## Finding the share of Zn replaced by Cd at which ZnO (zinc blende) reaches a chosen mean nearest-neighbour distance

The aim here is to find the share of Zn replaced by Cd at which the mean nearest-neighbour distance of ZnO (zinc blende) reaches 2.234 Å, within 0.010 Å. This is done with calculations using PBE in SIESTA. No settings other than 0, 25, 50, 75 and 100 % can be used in the calculations.

At 25 %, the first calculation gives 2.043 Å. Because the result is too low and the direction is not yet known, a second run is made at 0 %. This gives 2.006 Å.

The change went the wrong way. A run at 50 %, on the other side, gives 2.073 Å. The change went the right way without reaching the target. Going further, to 100 %, gives 2.234 Å. This is within the tolerance of the target, so the search ends here.